Share of La replaced by Y required for a target linear thermal expansion coefficient at 300 K in LaS (rock salt)

Target: a linear thermal expansion coefficient at 300 K of 11.11 ×10⁻⁶/K for LaS (rock salt), to within 0.02 ×10⁻⁶/K. Variable: share of La replaced by Y. Calculations: PBEsol, VASP 6.6.1. Calculations are available only at 0, 25, 50, 75 and 100 %.

The search begins at 100 % with a result of 11.16 ×10⁻⁶/K.

Run 1 was placed at a boundary setting and returned a value above the target. All remaining candidates lie on one side of it. The next run, at 50 %, returned 10.91 ×10⁻⁶/K.

Runs at 50 % and 100 % enclose the target. The intermediate setting 75 % gives 11.10 ×10⁻⁶/K.

This satisfies the tolerance for the target value 11.11 ×10⁻⁶/K, and the search ends after three runs.

Interpolation between the runs puts the exact value of 11.11 ×10⁻⁶/K at about 79.2 %.

The table below gives every run in chronological order.

```
share replaced (%)	linear thermal expansion at 300 K (×10⁻⁶/K)
100	11.16
50	10.91
75	11.10
```